Setting the density of GaN (wurtzite) through the biaxial strain in the (0001) plane

At what biaxial strain in the (0001) plane does the density of GaN (wurtzite) reach 6.067 g/cm³, to within 0.020 g/cm³? This is answered with a series of LDA calculations in CP2K. No intermediate settings are available, as runs are limited to 0, +1.5, +3 and +4.5 %.

The first run, at +4.5 %, gives 5.798 g/cm³. Because stretching a crystal usually lowers its density and the current value is too low, the workflow selects +3 % as the next setting. It returns 5.925 g/cm³. A straight line through the last two runs reaches the target at about +1.3 %. The nearest available setting is +1.5 %, which gives 6.057 g/cm³. With this value inside the tolerance, the workflow finishes.